Using r2SCAN in VASP 6.6.1, we look for the pressure at which W5Mo3 (P2) reaches a lattice parameter c of 5.251 Å, allowing a deviation of 0.004 Å. We cannot choose the setting freely, because runs are possible only at 0, 4, 8, 12 and 16 GPa.

At 4 GPa, the starting point, the result is 5.226 Å. Our current result is too low. We know from physics that pressure usually shortens the lattice parameters. This points to 0 GPa as the next setting, and the calculation gives 5.249 Å. This is within the tolerance of the target, so the search ends here.